The goal is a volume per atom of 35.20 Å³ for K3Sb (Fm-3m), give or take 0.20 Å³. The question is what pressure gets there. We use MACE-MPA-0 calculations in MACE 0.3.16 to find out. Runs were possible at a fixed set of settings only. These were 0, 0.5, 1 and 1.5 GPa.

A first calculation at 1.5 GPa gives 34.36 Å³. It is known that pressure lowers the volume per atom. With the value too low, the search turns to 1 GPa. The result there is 35.30 Å³. The target is reached, and the search ends after two runs.